# Zn3AlInO6 (R3m): the biaxial strain in the (0001) plane required for a given density

The biaxial strain in the (0001) plane at which the density of Zn3AlInO6 (R3m) reaches 5.46 g/cm³, within 0.01 g/cm³, was determined by calculations with PET-OMat-S in UPET. The settings at which runs are possible are limited to -1, -0.5, 0, +0.5 and +1 %.

The search was started at 0 %, where 5.49 g/cm³ was obtained.

Because the result so far was too high and stretching a crystal usually lowers its density, +0.5 % was chosen next. It gave 5.46 g/cm³.

The target of 5.46 g/cm³ is met within the tolerance, so no further runs were needed.